**Finding the biaxial strain in its plane that gives ZrTi2SnS8 (single layer) a chosen minimum direct gap**

For ZrTi2SnS8 (single layer) I look for the biaxial strain in its plane at which the minimum direct gap comes to 0.57 eV, within 0.01 eV, using PBEsol calculations in GPAW. My calculations are limited to the following settings: 0, +1, +2 and +4 %.

At +2 % I obtain 0.64 eV. The result lies above the target, and a second run is needed to find the direction. At 0 % it comes out at 0.49 eV. Drawing a straight line through the last two results, I expect the target near +1.1 %. I take the closest available setting, +1 %, and get 0.57 eV. That is within the tolerance, so I stop here.